For C (diamond), we seek the strain along [110] under uniaxial stress that brings the volume per atom to 5.506 Å³, allowing a deviation of 0.006 Å³. The values come from VASP calculations with PBEsol. Calculations are available at -2.4, -1.6, -0.8 and 0 % and at no other settings.

The first run, at 0 %, gives 5.624 Å³. The value so far is too high. Since stretching a crystal usually gives it more volume, the next setting is -0.8 %, which gives 5.586 Å³. According to a straight line through the two most recent results, the target lies at about -2.48 %. Since the nearest setting available is -2.4 %, the next run is made there and gives 5.508 Å³. That is close enough to the target of 5.506 Å³, so no further run is needed.